Here the question is which of 10 crystals that contain silicon reaches a longitudinal speed of sound of 6.039 km/s, within 0.100 km/s. The candidates are calculated with PBEsol in the unnamed code, one at a time.

The table below lists the mean nearest-neighbour distance of each candidate, taken from earlier calculations.

```
candidate      structure  mean nearest-neighbour distance (Å)
Ge2SiN4               Cc                               1.7821
PtSi                Pnma                               2.4207
Ti2TaSi4Ge2         C222                               2.5579
HfSi5N8             R-3m                               1.8426
Si4SnC                P1                               2.0280
Hf2SiGeO8           Cmm2                               1.8726
MgZnSi2Sb2As2         C2                               2.4724
ZrTaSi2             R-3m                               2.5854
SiGe4               R-3m                               2.4200
HfTa3Si2            Fmm2                               2.6123
```

In earlier results for crystals that contain silicon, the mean nearest-neighbour distance and the longitudinal speed of sound have mostly moved in opposite directions, so that a larger mean nearest-neighbour distance usually means a lower longitudinal speed of sound. We follow this pattern when choosing the next candidate.

1. The search starts with PtSi, which gives 4.907 km/s.
2. As the value falls short of the target, a crystal with a smaller mean nearest-neighbour distance is chosen next. This is Si4SnC, at 2.0280 Å, and the result is 7.044 km/s.
3. This is too high, so a crystal with a larger mean nearest-neighbour distance comes next: SiGe4, with 2.4200 Å. It gives 5.479 km/s.

After three runs, it is worth taking stock. The rule behind the search, together with the values computed so far, places the wanted mean nearest-neighbour distance between 2.0280 Å and 2.4200 Å. None of the candidates left to try has a value in that interval, so the search stops at this point. Of the crystals computed, SiGe4 came closest, at 5.479 km/s.